Which of the crystals of two elements has the wanted transverse speed of sound

Which of these 14 crystals of two elements comes to a transverse speed of sound of 5.0 km/s, within 0.2 km/s? Each is calculated in turn with revPBE using SIESTA.

Known from earlier work, the mean nearest-neighbour distance of each candidate is shown below.

\begin{tabular}{lrr}
\hline
candidate & structure & mean nearest-neighbour distance (Å) \\
\hline
AlNi & CsCl type & 2.52 \\
SiC & zinc blende & 1.91 \\
LiHg & CsCl type & 2.85 \\
CuPt3 & Cu3Au type & 2.77 \\
NbIr3 & Cu3Au type & 2.78 \\
HfRu & CsCl type & 2.83 \\
CdAg & WC type & 3.01 \\
SiC & P6\_3mc & 1.90 \\
NbC & rock salt & 2.25 \\
Ba3Sr & Fm-3m & 4.20 \\
HfC & rock salt & 2.34 \\
TiC & rock salt & 2.18 \\
CdAu & WC type & 2.97 \\
ZrC & rock salt & 2.36 \\
\hline
\end{tabular}

The choice of candidate follows a pattern seen earlier for crystals of two elements. Where the mean nearest-neighbour distance is larger, the transverse speed of sound is mostly lower.

Starting with HfRu, we obtain a transverse speed of sound of 2.7 km/s. Too low. The next candidate should have a smaller mean nearest-neighbour distance, so we take NbC (2.25 Å). Its result is 5.1 km/s. This crystal is therefore the one sought, and the search ends after two runs.